Target: a band gap of 1.0 eV, within 0.1 eV. Candidates: 12 crystals of space group P3m1 that contain sulfur. Method: WC in FLEUR, one candidate per run. The geometries had been relaxed with r2SCAN before the present calculations.

The candidates and their known mean atomic masses:

```
candidate,mean atomic mass (u)
Cd3HgTe2S2,107.1
ZnPb3Se2S2,113.6
ZnCd3Se2S2,78.1
Zn3HgSeS3,71.5
CdPbS2,95.9
Zn3HgTe2S2,89.5
Zn3CdSeS3,60.5
ZnHgTeS,106.4
Mg3HgSe2S2,61.9
MgZn3SeS3,49.4
Zn3SeS2,56.5
Mg2SeS,39.9
```

Previous results on crystals of space group P3m1 that contain sulfur indicate that the band gap is mostly smaller when the mean atomic mass is higher. This trend directs the search.

First, ZnHgTeS is calculated. Result: 0.0 eV.

Since the value is below the target, the search moves to a lower mean atomic mass. ZnCd3Se2S2, at 78.1 u, yields 0.5 eV.

Fitting a straight line to the last two points places the target near a mean atomic mass of 49.8 u. MgZn3SeS3, with 49.4 u, is nearest among those left and yields 1.5 eV.

The last two results define a straight line that reaches the target at a mean atomic mass of about 63.8 u. The next candidate, Mg3HgSe2S2 (61.9 u), gives 1.1 eV.

The crystal meets the criterion, so no further candidate is needed. Total: four runs.